Our task is to find the pressure for which the band gap of HfWO5 (I4mm) comes to 1.59 eV, allowing a deviation of 0.01 eV. The calculations are done with PBE in VASP. The calculations can only be run at the following settings: 0, 2.5, 5 and 10 GPa.

A first run at 0 GPa returns 1.55 eV. With the starting setting at one extreme and its result too low, the remaining options all lay in one direction. Following that direction, 5 GPa was run next and gave 1.64 eV. A straight line through the last two runs reaches the target at about 2.2 GPa. The nearest available setting is 2.5 GPa, which gives 1.59 eV. That is close enough to the target of 1.59 eV, and no further runs were needed. In total the search took three runs.

For reference, all of these runs are collected in the following table, in the order they were carried out.

```
pressure (GPa),band gap (eV)
0,1.55
5,1.64
2.5,1.59
```